PBEsol calculations with VASP locate the biaxial strain in the (0001) plane giving LiCoO2 (R-3m) a minimum optical phonon frequency of 234.95 cm⁻¹ (tolerance 2.00 cm⁻¹). Calculations are available only at -1.2, 0, +1.2 and +2.4 %.

A first calculation at 0 % yields 246.08 cm⁻¹. This is too high, and one run does not show the direction, so a second run follows at −1.2 %. It gives 257.33 cm⁻¹.

The linear estimate is about +1.2 %. Its nearest available setting, +1.2 %, returns 235.29 cm⁻¹. This is within tolerance of the target, and no further runs are needed.

Below, each run is listed in the order in which it was made.

```
strain (%)  min. optical phonon at Γ (cm⁻¹)
0                                    246.08
−1.2                                 257.33
1.2                                  235.29
```